# Linear thermal expansion coefficient at 300 K of KBr (rock salt) as a function of pressure

At what pressure is the linear thermal expansion coefficient at 300 K of KBr (rock salt) equal to 42 ×10⁻⁶/K, within 2 ×10⁻⁶/K? PET-OMAD-S calculations in UPET give the answer. Calculations can be done at 0, 1.5, 3 and 6 GPa and at no other setting.

First run: 6 GPa, result 11 ×10⁻⁶/K. Starting at the extreme setting left a value that is too low. Every remaining setting lies on one side. The next run uses 3 GPa and gives 21 ×10⁻⁶/K. The last step went the right way but not far enough. At 0 GPa, further on, the result is 43 ×10⁻⁶/K. The result lies within the tolerance, so no further run is needed.